### Matching a target band gap within a set of crystals that contain zinc

We searched 16 crystals that contain zinc for a band gap of 0.93 eV (within 0.10 eV). The band gap of each candidate was computed in turn with PW91 in FLEUR MaX-R8.1. Structural relaxation was carried out separately, with PBE, ahead of these calculations. Below, the candidates are listed together with their known mean atomic mass.

\begin{tabular}{lrr}
\hline
candidate & structure & mean atomic mass (u) \\
\hline
ZnCo2Ge & Heusler & 63.97 \\
Mg6ZnCdSe8 & C2/m & 59.71 \\
ZnSe2 & Pa-3 & 74.44 \\
ZnSn2S3 & P3m1 & 66.50 \\
Zn2CdHgO4 & P3m1 & 63.47 \\
ZnGa2O4 & spinel & 38.40 \\
ZnS & zinc blende & 48.72 \\
MgZnO2 & R-3m & 30.42 \\
Zn4CuRu & P6/mmm & 71.02 \\
Zn3HgS4 & P3m1 & 65.62 \\
ZnHg2SeS2 & P3m1 & 101.61 \\
ZnS & P6\_3mc & 48.72 \\
ZnBe3Se3S & R3m & 45.17 \\
LaZn & CsCl type & 102.14 \\
ZnIn2Se4 & I-4 & 87.27 \\
MnZnO2 & I4\_1/amd & 38.08 \\
\hline
\end{tabular}

We are guided by earlier results for crystals that contain zinc, in which a higher mean atomic mass mostly came with a smaller band gap. First in line is ZnHg2SeS2. Its band gap is 0.00 eV. To bring the result up, we pick a crystal with a lower mean atomic mass, namely ZnIn2Se4 (87.27 u), and obtain 0.94 eV. The result falls within the tolerance, so this is the crystal the search was after.